The aim is to find, among 11 crystals of three elements, a crystal whose effective hole mass equals 0.66 mₑ to within 0.05 mₑ. Candidates are evaluated successively by r2SCAN calculations with the unnamed plane-wave code. The minimum direct gap of each candidate, known from earlier calculations, is listed below.

| candidate | structure | minimum direct gap (eV) |
|---|---|---|
| Hf3SnO8 | Amm2 | 3.75 |
| CsInS2 | I4/mcm | 2.66 |
| ScTa3O9 | Pnma | 3.18 |
| CaMgC4 | Cmmm | 2.98 |
| BaSnS3 | P6_3/mmc | 0.93 |
| FeTeSe | Pmn2_1 | 1.07 |
| Ge2CO6 | C2 | 4.66 |
| NbBiO4 | I4_1/a | 3.46 |
| ScAuC | P6_3mc | 0.50 |
| Al2AsP | Pmn2_1 | 1.75 |
| InCu7O4 | C2/m | 0.70 |

Within crystals of three elements, a larger minimum direct gap has mostly been found together with a larger effective hole mass in previous results, and this observation informs which candidate is examined next. The first candidate is Ge2CO6, with a calculated effective hole mass of 3.48 mₑ. The result being too high, the search proceeds to ScAuC, whose minimum direct gap of 0.50 eV is smaller. It returns 0.39 mₑ. The linear estimate based on the preceding two results gives a minimum direct gap of roughly 0.86 eV. We therefore calculate BaSnS3 (0.93 eV), the closest remaining candidate, and obtain 0.64 mₑ. Accordingly, this is the crystal in question, and the search ends here.